### The pressure required for a chosen Fermi velocity in ZrN (rock salt)

The Fermi velocity of ZrN (rock salt) depends on the pressure. We seek the setting that gives 10.53 ×10⁵ m/s, within 0.01 ×10⁵ m/s, using calculations with PBEsol in VASP 6.6.1. Calculations are available only at the following settings: 0, 2.5, 5 and 7.5 GPa.

The first run, at 0 GPa, gives 10.30 ×10⁵ m/s. The first run was placed at one end of the range of settings, and its result came out too low. Only settings on one side are left to try, so the search moves to 5 GPa, which gives 10.46 ×10⁵ m/s. A linear estimate from the last two results places the target near 7.2 GPa. We therefore run at 7.5 GPa, the nearest setting available, and obtain 10.53 ×10⁵ m/s. The result therefore meets the target within the tolerance. In total, three runs were needed.